Finding the biaxial strain in the (001) plane that gives MnCoNiPd (Pmm2) a chosen density

This search uses PBE in Quantum ESPRESSO to find the biaxial strain in the (001) plane at which MnCoNiPd (Pmm2) reaches a density of 9.32 g/cm³ within 0.02 g/cm³. Keep in mind that the search is limited to the settings -3, -2, -1 and 0 %, because runs can only be carried out at these.

Our first calculation is at 0 %. The result is 9.03 g/cm³. The result so far is too low. Since stretching a crystal usually lowers its density, the next setting should lie on the side that corrects this, so we ran -1 %, which gave 9.14 g/cm³.

Assuming the result changes linearly through the last two runs, the target lies at about -2.6 %. Using the nearest possible setting, -3 %, we obtain 9.33 g/cm³. This meets the target within the tolerance, and the search stops here. All together, three runs were made.